## Finding a given change in volume per atom among point defects in crystals that contain molybdenum

We look for a change in volume per atom of 5.0 %, within 0.2 %, among 11 point defects in crystals that contain molybdenum. Each candidate gets its own PBE+D3(BJ) calculation in VASP 6.6.1.

Below are the candidates with their distance to the site's neighbours, taken from earlier calculations.

```
candidate,crystal structure,defect,mean distance to neighbours (Å)
NbMoS4,P-6m2,25% Bi,3.001
W3MoS8,P-6m2,16.7% Ta,2.438
Mo2Se3S,P3m1,"Cl-doped, cell of 24 atoms",2.508
Mo2SeS3,C2/m,"In-doped, cell of 24 atoms",2.592
WMoSe2S2,P3m1,"Fe-doped, cell of 24 atoms",2.388
Mo2TeSe3,P3m1,"P-doped, cell of 24 atoms",2.401
MoTeS,P3m1,"P-doped, cell of 36 atoms",2.435
WMo3Se8,Pmm2,"Bi-doped, cell of 24 atoms",2.763
ReMo3S8,Pmm2,"Fe-doped, cell of 24 atoms",2.332
W3MoSe8,Pmm2,"As-doped, cell of 24 atoms",2.529
WMoSe4,P-3m1,16.7% Sb,2.724
```

Among point defects in crystals that contain molybdenum, those with a larger distance to the site's neighbours mostly have a larger change in volume per atom. We use this trend to choose the next candidate.

We start with WMoSe4 with 16.7% Sb, which gives 2.3 %. Too low. Next comes NbMoS4 with 25% Bi, whose distance to the site's neighbours is larger at 3.001 Å. Its result is 8.0 %. The result is above the target, so we pick a crystal with a smaller distance to the site's neighbours. This is Bi-doped WMo3Se8, with 2.763 Å. It yields 5.0 %. This crystal meets the target. No further candidates are needed.